Among 11 crystals that contain sulfur, one was sought whose band gap came to 6.0 eV, to within 0.1 eV. The candidates were calculated one by one with ωB97X, using VASP. Before these calculations, the structures had been relaxed with a different method, r2SCAN. Before the search, the mean atomic mass of every candidate was available. These values are listed in the table that follows.

| candidate | structure | mean atomic mass (u) |
|---|---|---|
| Al2CS | I-42d | 24.51 |
| ZnHg3S4 | P-43m | 99.42 |
| ZnS | zinc blende | 48.72 |
| ZnCdSeS | R3m | 72.21 |
| HgS | zinc blende | 116.33 |
| Zn3HgS4 | P-43m | 65.62 |
| ZnHgS2 | P-4m2 | 82.52 |
| SnS | Pnma | 75.38 |
| MgCu2SiS4 | I-42m | 38.47 |
| ZnHgSeS | R3m | 94.25 |
| TiS2 | Fd-3m | 37.33 |

Previous results had indicated that, among crystals that contain sulfur, a higher mean atomic mass usually meant a smaller band gap, and candidates were chosen with this in view. For ZnHgSeS, the first candidate, the band gap was 5.5 eV. The value lay below the target. The next candidate therefore had a lower mean atomic mass: ZnHgS2, with 82.52 u, which gave 5.9 eV. This crystal matched the target, and the search was complete after two runs.